We search 16 crystals of space group P-3m1 for one with a maximum zone-centre phonon frequency without LO shift of 290.42 cm⁻¹ to within 20.00 cm⁻¹. Candidates are calculated one after another using HSE06 in the unnamed code. For each candidate, the volume per atom from earlier calculations is given in the table below.

| candidate | volume per atom (Å³) |
|---|---|
| Al3Rh2 | 15.16 |
| Y2O3 | 13.45 |
| Al3Pt2 | 15.90 |
| AlGa2Co2 | 13.20 |
| ZrTiC2 | 11.45 |
| Zr3C2 | 15.54 |
| Cu2Sn3 | 21.35 |
| Y3Mg2Al | 25.94 |
| Ba2MgS3 | 27.17 |
| In3Cu2 | 19.69 |
| Ta4W5 | 16.66 |
| Al3Pd2 | 15.88 |
| Zr2VC3 | 11.41 |
| Nb4W5 | 16.55 |
| MgPb2S3 | 23.50 |
| AlCo2Ge2 | 13.01 |

Earlier results for crystals of space group P-3m1 show that those with a larger volume per atom mostly have a lower maximum zone-centre phonon frequency without LO shift. This tendency guides the choice among the candidates.

The first candidate is Zr3C2, with a maximum zone-centre phonon frequency without LO shift of 579.25 cm⁻¹. Since the result is too high, the next candidate should have a larger volume per atom. We choose MgPb2S3, with 23.50 Å³, and obtain 287.13 cm⁻¹. This crystal matches the target of 290.42 cm⁻¹ within the tolerance and is the one that was looked for.